Calculations at the LDA level in CP2K are used here to find at which pressure the volume per atom of SiPbSb2 (R3m) equals 28.168 Å³, within 0.200 Å³. The available settings are 0, 1, 2 and 4 GPa, and runs at settings in between are not possible.

The search begins at 0 GPa, which gives 33.389 Å³. At present the value is too high. Physics tells us that pressure lowers the volume per atom, so 2 GPa comes next. Its result is 27.684 Å³. With the target between the values at 0 GPa and 2 GPa, a run at 1 GPa follows, giving 28.234 Å³. Being within the tolerance, this result concludes the search. Between the runs, an interpolation puts exactly 28.168 Å³ at about 1.12 GPa.

All of the runs mentioned above appear in the following table, in the order they were carried out.

| pressure (GPa) | volume per atom (Å³) |
|---|---|
| 0 | 33.389 |
| 2 | 27.684 |
| 1 | 28.234 |